The question is which of 11 sheets that contain tin has an ionisation energy of 6.141 eV, within 0.050 eV. The ionisation energy is calculated for one candidate at a time with r2SCAN in VASP 6.6.1. The crystal structures had been relaxed beforehand with PBE+D3(BJ).

Earlier calculations give the band gap of each candidate. The table lists these values.

```
candidate                            form  band gap (eV)
SnO                              4 layers            0.4
Hf2TiSnS8                    single layer            1.0
SnSe2                            4 layers            0.9
SnS2       turned 180°, S over a deeper S            1.8
GeSn2Se6                         2 layers            0.6
HfSn2S6                      single layer            1.4
ZrSnSe3S                     single layer            1.1
GeSnS4                       single layer            1.3
TiSn2S6                      single layer            0.9
ZrSnS4                           2 layers            0.5
TiSn2Se6                     single layer            0.0
```

Earlier results for sheets that contain tin show a trend. Those with a larger band gap mostly have a higher ionisation energy. This guides the choice of candidate.

1. For GeSnS4, the first candidate, the ionisation energy is 6.786 eV.
2. The target is lower. Hence SnSe2 is tried, whose band gap is smaller at 0.9 eV. Its value is 6.168 eV.

This crystal meets the target of 6.141 eV. The search ends here.